Target: a shear modulus of 65 GPa, within 3 GPa. The candidates are 9 crystals that contain aluminium. We run PBE calculations in VASP, one crystal after another. Earlier calculations cover the formation energy of each candidate. The values are collected in this table.

```
candidate       structure  formation energy (eV/atom)
Al4SbAsP2           P-42m                     −0.4241
Al3In2As3P2           R3m                     −0.3849
Al2CuIr            P4/mmm                     −0.5748
CaZrAl2O6          P4/mmm                     −2.9304
Al4AsP3                Cm                     −0.5902
YScAlInN4            P2/m                     −1.0169
Al3SbPN              P3m1                     −0.2707
AlNiCu       half-Heusler                     −0.0799
Al2CS                 R3m                     −0.4760
```

In earlier results for crystals that contain aluminium, candidates whose formation energy is higher mostly have a shear modulus that is lower. We rely on this when choosing.

We start with YScAlInN4. The result is 100 GPa.

This is too high. So we pick a crystal with a higher formation energy: Al3SbPN, at −0.2707 eV/atom. It gives 24 GPa.

A linear estimate from the last two points suggests a formation energy near −0.6733 eV/atom. The closest remaining crystal is Al4AsP3, at −0.5902 eV/atom. The result is 45 GPa.

After three runs, the search ends without a match. The results point to a formation energy between −1.0169 eV/atom and −0.5902 eV/atom for the wanted crystal. No candidate left to try has a formation energy in that window. The nearest value came from Al4AsP3, with 45 GPa.